The runs below search for the biaxial strain in the (001) plane that gives Nb2Cr2C3 (I4/mmm) a maximum atomic spin moment of 0.6 μB, allowing 0.1 μB either way. They were done with PBEsol in VASP. Within this data set, results can only be looked up at 0, +0.8, +1.6 and +2.4 %.

A first run is made at +0.8 %. It gives 0.8 μB. That is too high, but one result alone does not tell which way to move. So the next run is at 0 %, which gives 0.6 μB. Since this falls within the tolerance, the search is complete.